In this example we had 9 hydrogen interstitials in crystals that contain tellurium and wanted to find one with a defect formation energy of 1.26 eV, within 0.06 eV. We calculated the defect formation energy with MACE-MPA-0 in MACE 0.3.16, one candidate at a time.

The following table shows the maximum shift of a host atom for each candidate, taken from earlier calculations.

```
candidate   crystal structure                            defect  max. shift of a host atom (Å)
Sc2Ni2SnTe                R3m  H interstitial, cell of 25 atoms                          0.110
Nb5Te4                   I4/m  H interstitial, cell of 28 atoms                          0.161
LiInTe2                 I-42d  H interstitial, cell of 33 atoms                          0.384
In4Te3O3                   Cm  H interstitial, cell of 31 atoms                          0.516
CaPbTe2                P4/mmm  H interstitial, cell of 33 atoms                          0.404
ZnCdTe2                  P3m1  H interstitial, cell of 37 atoms                          0.694
Tl2HgSiTe4              I-42m  H interstitial, cell of 33 atoms                          1.020
ScInTe2                   R3m  H interstitial, cell of 29 atoms                          0.282
MgZn3Te4                P-43m  H interstitial, cell of 33 atoms                          0.769
```

We used a trend seen in earlier results for hydrogen interstitials in crystals that contain tellurium: those with a larger maximum shift of a host atom mostly had a higher defect formation energy. This guided which candidate we picked.

1. We started with the H interstitial in Sc2Ni2SnTe. Its defect formation energy was 0.13 eV.
2. Too low. We moved to a crystal with a larger maximum shift of a host atom and chose the H interstitial in ZnCdTe2, at 0.694 Å. Its result was 1.18 eV.
3. The last two results defined a straight line, which met the target at a maximum shift of a host atom of about 0.738 Å. We chose the H interstitial in MgZn3Te4 (0.769 Å) as the closest match and obtained 1.25 eV.

Since this matched the target of 1.26 eV closely enough, we had found the crystal we wanted.